The objective is to find, among 10 crystals that contain cadmium, a crystal whose volume per atom is 16.420 Å³ within 0.600 Å³. Each candidate is calculated separately with MACE-MPA-0 in MACE 0.3.16. The table below lists the known mean atomic mass for each candidate.

```
candidate,structure,mean atomic mass (u)
Mg5CdO6,P2/m,27.5
CdCu2,I4_1/amd,79.8
Cd5Se2S3,R3m,81.6
Zn3CdHg2O6,Cm,67.1
Cd3Te2S,I4/mmm,104.1
CdPtRhBi,F-43m,154.8
MgCd3O4,Amm2,53.2
Cd2Sn2TeSeS2,Pmm2,91.6
MgGa3InCdO8,R3m,42.0
Zn4CdAu2Pt,R-3m,120.4
```

Previous results for crystals that contain cadmium suggest that a higher mean atomic mass is mostly accompanied by a larger volume per atom. The next candidate is chosen on this basis.

The first candidate is Cd2Sn2TeSeS2, whose volume per atom comes out as 25.932 Å³. Since the result exceeds the target, the next candidate should have a lower mean atomic mass. This is MgGa3InCdO8 (42.0 u), which gives 11.948 Å³. The linear estimate based on the last two results corresponds to a mean atomic mass of approximately 57.9 u. The next candidate is therefore MgCd3O4, with 53.2 u, which gives 16.482 Å³. This crystal meets the target of 16.420 Å³ within the tolerance and is the one sought.